**Screening crystals that contain lithium by band gap**

Which of 10 crystals that contain lithium has a band gap of 5.15 eV, within 0.20 eV? We calculate the band gap with LAK in VASP, one candidate at a time. The structures come from an earlier relaxation with HSE06. The mean atomic mass is known for all candidates. The table collects it.

| candidate | mean atomic mass (u) |
|---|---|
| LiNbSe3 (R3c) | 67 |
| LiTaO3 (R3c) | 47 |
| Li2TaNbSe6 (R3) | 76 |
| KLi7O4 (P-43m) | 13 |
| K7LiO4 (P-43m) | 29 |
| Li9BiSb2 (Immm) | 43 |
| K5Li3O4 (P-43m) | 23 |
| LiTaSe3 (R3c) | 85 |
| Li2HgSiSe4 (I-42m) | 70 |
| Li2O (antifluorite) | 10 |

Earlier results for crystals that contain lithium show that those with a higher mean atomic mass mostly have a smaller band gap. We use this to guide the choice.

We begin the search with LiNbSe3 and obtain 1.03 eV. The value is too low. Next comes Li2O, whose mean atomic mass of 10 u is lower, and it gives 6.02 eV. A straight line through the last two results puts the target at a mean atomic mass of about 20 u. Of the candidates left, K5Li3O4 comes nearest (23 u), and it gives 2.59 eV. We fit a straight line to the last two results and read off a mean atomic mass of about 13 u. Next is KLi7O4, whose mean atomic mass of 13 u is closest. It gives 5.09 eV. That value matches the target, 5.15 eV, and the search ends after four runs.